### Search over pressure for a prescribed mean nearest-neighbour distance in KLaHf2O6 (P4/mmm)

Calculations with PBEsol+D3(BJ)-ATM in the unnamed plane-wave code were used to find the pressure that brings the mean nearest-neighbour distance of KLaHf2O6 (P4/mmm) to 2.1694 Å within 0.0010 Å. Calculations are available only at 0, 1.5, 3 and 6 GPa.

Starting at 0 GPa, the calculation gives 2.1925 Å. It is known that pressure usually brings the atoms closer together. As the value so far is too high, the next run used 1.5 GPa and yielded 2.1864 Å.

A linear estimate based on the last two runs gives about 5.7 GPa. Of the available settings, 6 GPa is closest. It yields 2.1694 Å. The deviation from the target of 2.1694 Å is within the tolerance, and the search ends after three runs.